# Finding the pressure at which In2SbAs (P3m1) reaches a wanted mean nearest-neighbour distance

At which pressure does the mean nearest-neighbour distance of In2SbAs (P3m1) reach 2.614 Å, within 0.003 Å? We answer this with PBEsol calculations in GPAW 26.7.0. Runs can be performed at 0, 1.5, 3 and 4.5 GPa, but not at any intermediate setting.

The first calculation, at 0 GPa, yields 2.681 Å. The result so far is too high. Since pressure usually brings the atoms closer together, we move to 3 GPa, which gives 2.635 Å. Drawing a straight line through the latest two points puts the target near 4.4 GPa. At 4.5 GPa, the closest setting, the result is 2.615 Å. This is within the tolerance, so the search ends here after three runs.